A worked example: screening films that contain molybdenum by density of states near the Fermi level

Our goal is a crystal with a density of states near the Fermi level of 1.0 states/eV per atom, within 0.1 states/eV per atom, chosen from 11 films that contain molybdenum. The calculations use LDA in the unnamed code, and we run them for one candidate at a time. Before we begin, it helps to look at the mean nearest-neighbour distance of each candidate. The values come from earlier calculations and are shown below.

| candidate | crystal structure | film | mean nearest-neighbour distance (Å) |
|---|---|---|---|
| Nb2MoN3(100) | Cmcm | 4.4 Å | 2.02 |
| MoSiC2(11-20) | P6_3mc | 7.7 Å | 1.87 |
| WMo2(10-10) | CdI2 type | 15.3 Å | 2.61 |
| Al6CuIrMo(100) | I4mm | 8.0 Å | 2.47 |
| WMo2C3(11-20) | P-6m2 | 4.3 Å | 2.06 |
| Co2MoB4(001) | Immm | 6.2 Å | 1.91 |
| TiMo3C2N2(11-20) | P-3m1 | 4.3 Å | 2.03 |
| VMoN2(11-20) | P6_3/mmc | 6.9 Å | 1.99 |
| CoRe2Mo(10-10) | – | 9 Å, Mo at the surface | 2.58 |
| Ru3Mo(0001) | P6_3/mmc | 8.6 Å | 2.53 |
| WMoN2(11-20) | P3m1 | 7.2 Å | 1.96 |

When we choose among the candidates, a pattern from earlier results helps. In films that contain molybdenum, those with a larger mean nearest-neighbour distance mostly also have a higher density of states near the Fermi level. We start with CoRe2Mo(10-10), whose density of states near the Fermi level comes out as 1.2 states/eV per atom. To bring the value down, a crystal with a smaller mean nearest-neighbour distance is needed. Ru3Mo(0001), with a mean nearest-neighbour distance of 2.53 Å, gives 1.0 states/eV per atom. This lies close enough to 1.0 states/eV per atom, so the search ends with this crystal after two runs.